### Setting the lattice parameter c of Si3Ge (R3m) by varying the pressure

The question is which pressure gives Si3Ge (R3m) a lattice parameter c of 19.4790 Å, with a tolerance of 0.0060 Å. GFN1-xTB calculations in tblite 0.8.0 settle it. Runs are restricted to 0, 0.5, 1 and 1.5 GPa, and the search is confined to these settings.

At 0 GPa, the first calculation gives 19.5571 Å.

It is known that pressure usually shortens the lattice parameters. Because the current value is too high, the next run used 0.5 GPa and obtained 19.5180 Å.

The last two runs, joined by a straight line, point to about 1.00 GPa. At 1 GPa, the nearest available setting, the result is 19.4801 Å.

This is within the tolerance. The search is complete after three runs.